### Search among crystals of space group Pmn2_1 that contain carbon for a specified density of states near the Fermi level

This section searches 10 crystals of space group Pmn2_1 that contain carbon for one with a density of states near the Fermi level of 0.53 states/eV per atom within 0.01 states/eV per atom. Each candidate's density of states near the Fermi level is calculated in turn with PBEsol, using GPAW 26.7.0. For each candidate, the mean atomic mass is available in advance, as follows.

| candidate | mean atomic mass (u) |
|---|---|
| ZnGeB2C | 34.3 |
| MgGeB2C | 26.1 |
| Sn3C | 92.0 |
| GeSn2C | 80.5 |
| TaSiSnC | 84.9 |
| NbWC | 96.3 |
| WMoC | 97.3 |
| ZnSiB2C | 25.4 |
| Si3C | 24.1 |
| HfTiSiC | 66.6 |

Earlier results for crystals of space group Pmn2_1 that contain carbon show that those with a higher mean atomic mass mostly have a higher density of states near the Fermi level, and this guides the choice of candidates.

First to be calculated is ZnGeB2C, with a density of states near the Fermi level of 0.15 states/eV per atom. The value falls short of the target, so the next candidate should have a higher mean atomic mass. WMoC, at 97.3 u, gives 0.53 states/eV per atom. This is the crystal that was sought, and the search ends here.